This memo describes a search among 10 point defects in crystals that contain arsenic for one with a change in volume per atom of 2.74 %, within 0.10 %. Candidates are calculated one by one with r2SCAN in the unnamed code.

Earlier calculations provide the distance to the site's neighbours for each candidate. These values are given in the following table.

| candidate | crystal structure | defect | mean distance to neighbours (Å) |
|---|---|---|---|
| Ga7InAs8 | Cm | Si-doped, cell of 32 atoms | 2.42 |
| Ga2CuAsSe2 | I-4m2 | Sn-doped, cell of 54 atoms | 2.52 |
| Al2GaAs2P | Cm | 25% Te | 2.70 |
| ZnInAsSe | R3m | Cd-doped, cell of 28 atoms | 2.68 |
| LuAsO4 | I4_1/amd | Mo-doped, cell of 48 atoms | 1.82 |
| Fe2As | P4/nmm | Pt-doped, cell of 24 atoms | 2.66 |
| AlIn5As2P4 | Cm | Pb-doped, cell of 36 atoms | 2.73 |
| SrNiAgAs2 | I-4m2 | 10% P, +2% biaxial strain in the (001) plane | 2.39 |
| SnAs | rock salt | 12.5% Sb | 2.96 |
| BaCu2As2 | I4/mmm | Pd-doped, cell of 25 atoms | 2.50 |

Previous results for point defects in crystals that contain arsenic suggest that a larger distance to the site's neighbours is mostly accompanied by a larger change in volume per atom. The next candidate is chosen on this basis.

Starting with SrNiAgAs2 with 10% P, the calculation yields a change in volume per atom of -0.87 %. With the result too low, a candidate with a larger distance to the site's neighbours is selected, namely SnAs with 12.5% Sb at 2.96 Å. It yields 2.78 %. This is the crystal that was sought, and the search ends.